Calculations with SevenNet-l3i5 in SevenNet are used to find, among 13 crystals of space group R-3, one whose mean nearest-neighbour distance is 2.049 Å within 0.008 Å. Candidates are taken one at a time. The search is guided by the mean atomic mass, known for all candidates and given below.

\begin{tabular}{lr}
\hline
candidate & mean atomic mass (u) \\
\hline
Sc2SnPbO6 & 51 \\
ZnIn2SnO6 & 51 \\
ScAlO3 & 24 \\
GaIn3O6 & 51 \\
La2ScAlO6 & 45 \\
KBrF6 & 29 \\
Ga2InBiO6 & 56 \\
Na2Pb6BiSbO12 & 82 \\
La2MgHfO6 & 58 \\
La2AlGaO6 & 47 \\
CoSnO3 & 45 \\
ZnIn2GeO6 & 46 \\
ZnIn2SiO6 & 42 \\
\hline
\end{tabular}

Earlier results for crystals of space group R-3 show that those with a higher mean atomic mass mostly have a larger mean nearest-neighbour distance. This trend, which holds for crystals of space group R-3, guides the choice of candidates.

The search starts with GaIn3O6, which gives 2.084 Å. Since the result exceeds the target, La2ScAlO6 is chosen next for its lower mean atomic mass of 45 u. Its value is 2.048 Å. Being within the tolerance, this crystal satisfies the search, and no further candidates are examined.